Searching crystals of space group P-4m2 for a target minimum direct gap

We are looking among 9 crystals of space group P-4m2 for one with a minimum direct gap of 2.9 eV, give or take 0.1 eV. Candidates are calculated one by one with AM05 in Elk 10.4.9. The geometries were taken as relaxed with PBEsol, a different method from the one used for these results. For reference, the known values of mean atomic mass are:

```
candidate  mean atomic mass (u)
ZnCdTe2                  108.25
Al2SbAs                   62.66
CuAgI2                   106.30
CuAgBr2                   82.81
YTaO4                     55.64
ZrHfO4                    55.62
Cd2TeS                    96.12
AlInAs2                   72.91
ScTaO4                    48.32
```

The choice is guided by earlier results for crystals of space group P-4m2, where a higher mean atomic mass usually came with a smaller minimum direct gap.

Starting with Cd2TeS, we get a minimum direct gap of 0.5 eV.

The result is below target, so a lower mean atomic mass is called for. YTaO4 has 55.64 u and comes out at 2.8 eV.

So this is the one, and the search ends here.